Search among 9 crystals that contain oxygen for one with a maximum atomic spin moment of 3.1 μB, with a tolerance of 0.1 μB. The maximum atomic spin moment of each candidate is calculated in turn, with PBE+U in VASP. No relaxation was part of these runs. The structures had already been relaxed with PBEsol. Earlier calculations already give the density of states near the Fermi level of every candidate, listed below.

| candidate | structure | DOS within 0.2 eV of the Fermi level (states/eV per atom) |
|---|---|---|
| LaYCo2O6 | P-3m1 | 0.3 |
| TiIn3O6 | R3 | 0.3 |
| TiNbO4 | P4/mmm | 0.5 |
| TiNbO4 | I-4m2 | 0.6 |
| HfVO4 | I-4m2 | 0.6 |
| La2AlRuO6 | P4/mmm | 0.3 |
| BiFeO3 | cubic perovskite | 0.1 |
| ZnCoPb2O4 | P4/mmm | 0.1 |
| CaFeO2 | P4/mmm | 0.1 |

For crystals that contain oxygen, past results show a higher density of states near the Fermi level usually together with a smaller maximum atomic spin moment. Candidates are picked accordingly. First candidate: BiFeO3, with a maximum atomic spin moment of 4.4 μB. With the value too high, LaYCo2O6 comes next for its higher density of states near the Fermi level of 0.3 states/eV per atom, and it gives 3.0 μB. That matches the target within tolerance, and the search ends with this crystal.